## Screening films with (11-20) faces for a specified surface energy

The question in this section is which of 11 films with (11-20) faces has a surface energy of 0.40 J/m², to within 0.07 J/m². The surface energy was calculated one candidate at a time with PET-OMat-S in UPET. Earlier calculations give the mean nearest-neighbour distance for every candidate, as shown in the following table.

| candidate | crystal structure | film | mean nearest-neighbour distance (Å) |
|---|---|---|---|
| MgSiAs2(11-20) | P3m1 | 8.0 Å | 2.38 |
| Fe2TeSe(11-20) | R-3m | 3.6 Å | 2.43 |
| MgBC(11-20) | P-6m2 | 7.1 Å | 1.86 |
| GaAlSb2(11-20) | R3m | 4.3 Å | 2.64 |
| KBiO3(11-20) | R-3c | 12.1 Å | 2.22 |
| Nb2CS(11-20) | P6_3/mmc | 4.9 Å | 2.24 |
| ZrHfN2(11-20) | P-6m2 | 6.3 Å | 2.13 |
| MgPb(11-20) | R-3m | 5.3 Å | 3.12 |
| ScInCu(11-20) | P6_3/mmc | 6.7 Å | 2.73 |
| SnPbSeS(11-20) | R3m | 8.5 Å | 2.72 |
| SiGe2Pb(11-20) | P3m1 | 4.2 Å | 2.53 |

The choice of candidates was guided by earlier results for films with (11-20) faces, in which a larger mean nearest-neighbour distance is mostly accompanied by a lower surface energy.

1. The search started with Nb2CS(11-20), giving a surface energy of 1.81 J/m².
2. The value is above the target, so the next candidate has a larger mean nearest-neighbour distance. This is MgPb(11-20) (3.12 Å), which gives 0.37 J/m².

This lies close enough to the target of 0.40 J/m², so the search ended with this crystal after two runs.